# Biaxial strain in the (0001) plane as a means to set the minimum direct gap of SnS2 (CdI2 type)

We determine, with PBE+D3(BJ) in VASP, the biaxial strain in the (0001) plane at which SnS2 (CdI2 type) attains a minimum direct gap of 1.869 eV to within 0.002 eV. The accessible settings are restricted to -1.5, -1, -0.5 and 0 %.

At -1 %, the result is 1.875 eV. Too high, but the trend is not yet known. A second run at -0.5 % yields 1.869 eV. This satisfies the tolerance, and the search is complete after two runs.